Step by step: reaching a chosen minimum direct gap in SiGe (zinc blende) by changing the thickness of a hydrogen-capped film with (110) faces

At which thickness of a hydrogen-capped film with (110) faces does the minimum direct gap of SiGe (zinc blende) reach 1.851 eV, within 0.060 eV? We answer this with calculations using HSE06@PBE in GPAW. The structures used here were relaxed beforehand with PBE, another method. Runs are available at 4, 6, 7.9 and 9.9 Å and at no other settings.

We start at 6 Å and get 2.174 eV. The value is above the target, but a single run does not show the direction. A second run at 7.9 Å gives 1.871 eV. At 7.9 Å we get 1.871 eV, which meets the target. The search needed two runs.